This section determines the biaxial strain in the (0001) plane at which RbScO2 (P6_3/mmc) has a band gap of 3.41 eV, to within 0.01 eV, using PBE calculations in SIESTA. I could run the calculations only at the following settings: -4.5, -3, -1.5 and 0 %.

At 0 %, the first calculation yielded 3.44 eV.

Since the first result, taken at the outermost setting, was too high, only one direction was left to explore. The next run used -1.5 % and returned 3.41 eV.

This falls within the tolerance, and the search was complete.